Target: a Debye temperature of 581.80 K ± 20.00 K, among 13 crystals that contain sodium. Each Debye temperature is calculated individually with PBE in VASP.

The table lists the volume per atom of each candidate, taken from earlier calculations.

| candidate | volume per atom (Å³) |
|---|---|
| NaCuHg (P-6m2) | 21.573 |
| CsNaI2 (P-3m1) | 46.166 |
| NaAgO (P4/mmm) | 16.276 |
| Na4ICl3 (Pm-3m) | 26.345 |
| Na2TaNbO6 (P4/mmm) | 12.581 |
| CsRbNa4B2O6 (Pmm2) | 14.685 |
| BaNa2S2 (P-3m1) | 27.390 |
| Na2ClF (P4/mmm) | 18.730 |
| NaAuHg (P-6m2) | 23.111 |
| Na4BrCl3 (I4/mmm) | 24.096 |
| NaLi4Ag3S4 (P-43m) | 18.456 |
| Na2AlInSi4O12 (C2) | 11.240 |
| NaLiTa2O6 (P4/mmm) | 12.521 |

Among crystals that contain sodium, a larger volume per atom has mostly gone with a lower Debye temperature in earlier results. The search uses this to pick candidates. The first candidate is NaAuHg, with a Debye temperature of 114.06 K. That is too low, so a crystal with a smaller volume per atom comes next: Na2AlInSi4O12, with a volume per atom of 11.240 Å³. It gives 603.41 K. From a linear estimate, the target lies at a volume per atom of about 11.764 Å³. Among the candidates left, NaLiTa2O6 is closest with 12.521 Å³, giving 578.88 K. This is the crystal the search was looking for.